### Which of the crystals of the CsCl type has the wanted elastic constant C11

Among 12 crystals of the CsCl type, which one reaches an elastic constant C11 of 99.4 GPa, to within 10.0 GPa? Candidates are calculated one by one with r2SCAN+rVV10 in VASP 6.6.1. Earlier calculations already give the mean nearest-neighbour distance for every candidate. These values are collected in the following table.

```
candidate	mean nearest-neighbour distance (Å)
AlCo	2.439
LaCd	3.388
AlRh	2.576
RbAu	3.499
CdAg	2.882
ZrCu	2.809
AlIr	2.589
AlNi	2.474
MgAg	2.846
MnRh	2.612
CsAu	3.643
MgAu	2.820
```

Among crystals of the CsCl type, the mean nearest-neighbour distance and the elastic constant C11 have mostly moved in opposite directions in earlier results: where the mean nearest-neighbour distance is larger, the elastic constant C11 is usually lower. The search uses this as a guide. AlNi is calculated first and gives 234.1 GPa. Too high, so I pick CdAg, whose mean nearest-neighbour distance is larger at 2.882 Å. Its result is 101.6 GPa. With this, the crystal that meets the target of 99.4 GPa is found, and the search ends.